At what share of Sc replaced by Ga does ScN (rock salt) have a density of 7.45 g/cm³, to within 0.10 g/cm³? I find out with calculations in UPET 0.3.1, using PET-OMAD-S. The available settings are limited to 0, 25, 50, 75 and 100 %. No other settings can be run.

The run at 25 % comes first and gives 5.01 g/cm³. Too low. To find the direction I need a second point, and at 0 % I obtain 4.40 g/cm³. I reverse direction and try 75 %, as the last step went the wrong way. It yields 6.45 g/cm³. That moved toward the target without reaching it. I continue in the same direction to 100 % and get 7.39 g/cm³. This result lies close enough to 7.45 g/cm³, and the search ends after four runs.